Here 9 crystals that contain zinc are searched for a band gap of 1.8 eV, within 0.1 eV, with one candidate at a time calculated by GLLB-SC in GPAW 26.7.0. Before these calculations, the structures were relaxed with another method, r2SCAN. Each candidate's mean atomic mass is known beforehand and appears in the table below.

```
candidate             mean atomic mass (u)
ZnSiN2 (Pna2_1)                       30.4
MgZnCd4S6 (P3m1)                      61.0
ZnO (P4_2/mnm)                        40.7
Zn2CdHgTe4 (Cm)                      119.3
Zn2PI (P3m1)                          72.2
ZnCd3Se4 (Amm2)                       89.8
Mg2ZnCdSe2S2 (C2/m)                   56.1
Zn3SeS2 (Imm2)                        56.5
Mg3Zn2CdSe3S3 (P31m)                  54.1
```

The choice is guided by earlier results for crystals that contain zinc: in these, a higher mean atomic mass mostly comes with a smaller band gap.

The search starts with ZnCd3Se4, which gives 1.4 eV. The value falls short, so the choice falls on a lower mean atomic mass: Zn2PI (72.2 u) yields 1.7 eV. The crystal thus meets the target within the tolerance, and the search ended.